### Determination of the share of O replaced by S that yields a prescribed density in Ba2ZrHfO6 (P4/mmm)

At which share of O replaced by S does the density of Ba2ZrHfO6 (P4/mmm) come to 5.57 g/cm³, within 0.10 g/cm³? This is determined below with SevenNet-0 in SevenNet 0.13.0. The settings considered here are restricted to 0, 16.7, 50, 91.7 and 100 %.

The first run, at 91.7 %, yields 4.85 g/cm³.

Since the value is too low and the direction of change is not yet known, a second calculation is carried out at 50 %, yielding 5.61 g/cm³. With this value, the target of 5.57 g/cm³ is met within the tolerance, so the search was ended after two runs.